**Target ionisation energy search in films with (11-20) faces**

Which of 10 films with (11-20) faces has an ionisation energy of 6.216 eV, within 0.100 eV? The ionisation energy is calculated with HSE06@PBE in GPAW, one candidate at a time. Structures used here were relaxed beforehand with PBEsol.

Each candidate's band gap, known from earlier calculations, is shown in the table.

```json
[
  {"candidate": "Li2NbBiO6(11-20)", "crystal structure": "R-3", "film": "10.4 Å", "band gap (eV)": 2.395},
  {"candidate": "ZnCd3Se4(11-20)", "crystal structure": "P3m1", "film": "8.4 Å", "band gap (eV)": 2.504},
  {"candidate": "Tl3AsSe3(11-20)", "crystal structure": "R3m", "film": "4.9 Å", "band gap (eV)": 2.370},
  {"candidate": "CdTe(11-20)", "crystal structure": "wurtzite", "film": "11.5 Å", "band gap (eV)": 2.213},
  {"candidate": "Ga2In2Sb3As(11-20)", "crystal structure": "–", "film": "9 Å, As at the surface", "band gap (eV)": 1.500},
  {"candidate": "K3Ag2Bi5S10(11-20)", "crystal structure": "–", "film": "10 Å, Ag at the surface", "band gap (eV)": 1.390},
  {"candidate": "KNaF2(11-20)", "crystal structure": "R-3m", "film": "7.0 Å", "band gap (eV)": 6.831},
  {"candidate": "AlAs(11-20)", "crystal structure": "wurtzite", "film": "4.0 Å", "band gap (eV)": 2.753},
  {"candidate": "GeSnTeS(11-20)", "crystal structure": "R3m", "film": "4.1 Å", "band gap (eV)": 1.560},
  {"candidate": "InAlN2(11-20)", "crystal structure": "P3m1", "film": "9.9 Å", "band gap (eV)": 2.067}
]
```

The choice is guided by earlier results for films with (11-20) faces: where the band gap is larger, the ionisation energy is mostly higher too.

The first candidate is Ga2In2Sb3As(11-20), and its ionisation energy comes out as 5.144 eV.

Since the result falls short of the target, AlAs(11-20) follows, with a larger band gap of 2.753 eV, and yields 6.157 eV.

This crystal is the one sought, matching 6.216 eV. The search ends after two runs.